### Films with (010) faces: matching a target electron affinity

Which of 16 films with (010) faces has an electron affinity of 3.71 eV, within 0.06 eV? Each candidate is calculated in turn. The calculations use PBEsol in GPAW 26.7.0.

Earlier calculations supply the band gap. The table gives it for every candidate.

```
candidate       crystal structure                   film  band gap (eV)
Ag2S(010)                    Cmcm                  3.5 Å          2.111
AlIn2P3(010)                 Imm2                 12.2 Å          1.208
ZnGeN2(010)                Pna2_1                 16.0 Å          1.618
Cd3HgTe4(010)                  Cm                 11.5 Å          1.207
HfTiO4(010)                P2_1/m                  5.8 Å          4.133
SiGe5(010)                   Imm2       18.0 Å, H-capped          0.543
ZrHfS4(010)                P2_1/m                  5.6 Å          0.701
RbC2N3(010)                  Pbcm                  9.8 Å          4.420
AlGa2As3(010)                  Cm                  6.0 Å          0.194
Ge3SnTe4(010)                  Cm                  8.4 Å          0.450
AlAgSeS(010)                   Cc                  4.1 Å          2.529
Zn3HgS4(010)                   Cm                  3.9 Å          2.551
Pb3C3S2O7(010)                  –  8 Å, S at the surface          2.193
Pb2TeS(010)                     –  8 Å, S at the surface          0.504
In3SbP2(010)                 Imm2                 19.4 Å          0.344
AlGa4As5(010)                  Cm                  6.0 Å          0.180
```

The candidates are films with (010) faces. For such films with (010) faces, earlier results link a larger band gap with a smaller electron affinity in most cases. The choice relies on this link.

The search starts with In3SbP2(010). The result is 4.26 eV. The result is too high. Next comes AlIn2P3(010), with a larger band gap of 1.208 eV. Its value is 4.09 eV. The result is above the target. So a crystal with a larger band gap comes next: Ag2S(010), at 2.111 eV. It yields 3.68 eV. The match is found. The search ends here, after three runs.